The target is an in-plane stress of 4.9 GPa (within 0.5 GPa) for GaInCu2O4 (P-3m1). Calculations with MACE-MPA-0 in MACE 0.3.16 locate the required biaxial strain in the (0001) plane. Runs are available at -2.4, -1.2, +1.2 and +2.4 % and at no intermediate values.

Initially, at −1.2 %, the value is −2.6 GPa. The value so far is too low. Since more stretching needs more tensile stress, the next run uses +2.4 % and gives 4.8 GPa. This value is within the tolerance, and the search stops here after two runs.